# Determination of the share of Zn replaced by Cd required for a target band gap in MgZn3O4 (Amm2)

The aim was to identify the share of Zn replaced by Cd at which MgZn3O4 (Amm2) has a band gap of 2.039 eV, within 0.070 eV. To this end, HSE06@PBE calculations were carried out with GPAW. The atomic positions and cell parameters had been optimized with r2SCAN before these calculations were performed. Only the settings 0, 33.3, 66.7 and 100 % could be sampled in the calculations.

The first calculation, performed at 0 %, yielded 3.112 eV. The first run sat at the edge of the available settings and exceeded the target. The search therefore moved inward to 33.3 %, where the result was 2.444 eV. A linear estimate from the previous two runs suggests 53 %. Accordingly, 66.7 % was chosen as the nearest available setting, yielding 2.079 eV. The deviation from the target of 2.039 eV is smaller than the tolerance, and the search was stopped at this point.